### Electron affinity across sheets that contain nitrogen: a search for a target value

The target is an electron affinity of 2.06 eV, with a tolerance of 0.10 eV. We compute candidates from 9 sheets that contain nitrogen one after the other, using HSE06@PBE in GPAW. The crystal structures stem from an earlier relaxation with PBE. For each candidate, the band gap is known from earlier calculations. The table lists these values.

| candidate | band gap (eV) |
|---|---|
| Al2NCl | 3.4 |
| In2NCl | 1.7 |
| HfIN | 1.9 |
| Ge2BrN | 1.2 |
| GeBrN | 2.5 |
| AlBN2 | 4.6 |
| AlB3N4 | 5.1 |
| Al3BN4 | 4.1 |
| Ga2NCl | 3.1 |

Among sheets that contain nitrogen, a larger band gap has mostly gone together with a smaller electron affinity in earlier results, and the search makes use of this.

For AlBN2, the first candidate, we obtain an electron affinity of 1.69 eV. The result lies below the target. We move to a smaller band gap and choose Al2NCl (3.4 eV), which yields 2.55 eV. Drawing a straight line through the last two results, we expect the target at a band gap of about 4.1 eV. The nearest candidate left is Al3BN4 (4.1 eV), which yields 2.10 eV. The value meets the target of 2.06 eV within the tolerance, so this crystal is the one we want.